We seek the pressure at which Na6GeS (P-6m2) has a lattice parameter c of 9.11 Å, to within 0.03 Å. The answer comes from PBE calculations run in GPAW. Runs can be carried out at 0, 1, 2 and 4 GPa, and at no other setting.

Starting at 4 GPa, the calculation returns 8.60 Å. The value so far is too low. It is known that pressure usually shortens the lattice parameters. The next run therefore uses 1 GPa, which gives 8.94 Å. A straight line through the last two runs reaches the target at about −0.5 GPa. The nearest available setting is 0 GPa, which gives 9.10 Å. This meets the target of 9.11 Å within the tolerance. Three runs were needed in total.